At which strain along [0001] under uniaxial stress does the transverse strain of Sb2TeSe2 (R-3m) reach -0.352 %, within 0.040 %? We answer this with rVV10 calculations in the unnamed plane-wave code. Runs can be performed at -2, -1, +1 and +2 %, but not at any intermediate setting.

A first run at -1 % gives 0.260 %. The result so far is too high. Since a crystal that is stretched in one direction usually shrinks across it, we move to +2 %, which gives -0.445 %. With the target between the values at -1 % and +2 %, we run at +1 % and get -0.243 %. Between the neighbouring settings +1 % and +2 % the result passes through -0.352 %, yet neither run falls within the tolerance. Of the two, +2 % is closer, giving -0.445 %. Interpolating linearly, we expect the target at roughly +1.5 %.